The aim here is to find the biaxial strain in the (001) plane at which the mean nearest-neighbour distance of ZrO2 (P4_2/nmc) reaches 2.0853 Å within 0.0020 Å, using PBEsol calculations in Quantum ESPRESSO. Runs are available at -2.4, -1.2, 0, +1.2 and +2.4 % and at no other settings, which means the setting in question can only be one of these.

The first run, at 0 %, gives 2.0738 Å.

It is known that stretching a crystal usually moves its atoms apart. With the current value too low, this pointed the search toward +1.2 %, and the run there gave 2.0849 Å. This lies within the tolerance, so the search ends here after two runs.